Protocol: selecting one of the crystals of space group Pmn2_1 by its volume per atom

Using UPET with PET-OMAD-S+D3(BJ), I determine which of 14 crystals of space group Pmn2_1 has a volume per atom of 19.480 Å³, to within 0.500 Å³, by calculating one candidate after another. The candidates and their known mean atomic masses:

<table>
<tr><th>candidate</th><th>mean atomic mass (u)</th></tr>
<tr><td>WMoTeSe3</td><td>107.4</td></tr>
<tr><td>WMoSe3S</td><td>91.5</td></tr>
<tr><td>WMoTe3S</td><td>115.8</td></tr>
<tr><td>GaAlN2</td><td>31.2</td></tr>
<tr><td>AlInP2</td><td>50.9</td></tr>
<tr><td>SiGe2</td><td>57.8</td></tr>
<tr><td>GaAlP2</td><td>39.7</td></tr>
<tr><td>InAlSb2</td><td>96.3</td></tr>
<tr><td>InBAsP</td><td>57.9</td></tr>
<tr><td>SnSiO4</td><td>35.1</td></tr>
<tr><td>W2SeS3</td><td>90.5</td></tr>
<tr><td>ScGaN2</td><td>35.7</td></tr>
<tr><td>TaVO5</td><td>44.6</td></tr>
<tr><td>ScNbO4</td><td>33.6</td></tr>
</table>

Earlier results for crystals of space group Pmn2_1 show that those with a higher mean atomic mass mostly have a larger volume per atom. I use this to guide the choice of the next candidate. I begin with SnSiO4 and obtain a volume per atom of 9.811 Å³. The last value is too low. I continue with W2SeS3, whose mean atomic mass of 90.5 u is higher, and get 17.157 Å³. Linear estimate from the last two results: the target at a mean atomic mass near 108.0 u. The closest remaining candidate is WMoTeSe3, with 107.4 u, and it yields 19.838 Å³. The result is close enough to 19.480 Å³, so this crystal is my answer.